## Finding a crystal with a given transverse speed of sound among crystals of space group P3m1

Which of 10 crystals of space group P3m1 has a transverse speed of sound of 1.36 km/s, within 0.10 km/s? We calculated the transverse speed of sound one candidate at a time with SevenNet-l3i5 in SevenNet.

The volume per atom of every candidate is available from earlier calculations and is collected here.

| candidate | volume per atom (Å³) |
|---|---|
| TiNbC | 13.81 |
| Y2Sc3InN6 | 12.87 |
| In3AsPN | 23.64 |
| Mg4TeSeS2 | 26.63 |
| CoNiSbAs | 15.89 |
| ScIn3N4 | 15.68 |
| BaTiSe3 | 27.54 |
| Ta2NbCN2 | 11.20 |
| HfSi7C8 | 11.17 |
| AgAuSn2 | 23.88 |

Among crystals of space group P3m1, a larger volume per atom has mostly gone with a lower transverse speed of sound in earlier results, and this guides which candidate to try.

1. For In3AsPN, the first candidate, the transverse speed of sound is 2.21 km/s.
2. The result exceeds the target, so the next choice was BaTiSe3, with its larger volume per atom of 27.54 Å³. It gives 1.37 km/s.

The result falls within the tolerance, so this is the crystal the search was looking for.